# Search among crystals of four elements for a crystal with a set minimum direct gap

It is to be found which of 12 crystals of four elements reaches a minimum direct gap of 4.812 eV to within 0.200 eV. For this, r2SCAN+D3(BJ)-ATM calculations in the unnamed code are run on one candidate at a time.

Values of volume per atom from earlier calculations are given below for each candidate.

| candidate | volume per atom (Å³) |
|---|---|
| GaInAu2O4 (C2/m) | 13.25 |
| LaLuSc2O6 (R3) | 12.95 |
| AlInSbAs (P3m1) | 28.54 |
| SnH9C3Cl (P2_1/m) | 11.69 |
| SiGeSn2O8 (I-4m2) | 10.94 |
| Ga2SiGeO7 (Cm) | 10.93 |
| In2Cu2SeS3 (C2) | 21.74 |
| BaCaHf2O6 (I-42m) | 13.64 |
| Ba2NbAlO6 (P4/mmm) | 12.79 |
| YTaSi2O8 (I-4m2) | 10.95 |
| Bi2Sb2Te3Se3 (Cm) | 31.14 |
| Sr2HfGeO6 (Fm-3m) | 12.25 |

For crystals of four elements, it is known from earlier results that a larger volume per atom mostly goes with a smaller minimum direct gap. Candidates are chosen with this in mind. A first calculation was made for Bi2Sb2Te3Se3, giving 0.697 eV. The value is too low. The search moves to a smaller volume per atom. For BaCaHf2O6, with 13.64 Å³, the result is 4.717 eV. With this result, the crystal sought is identified, and the search is stopped.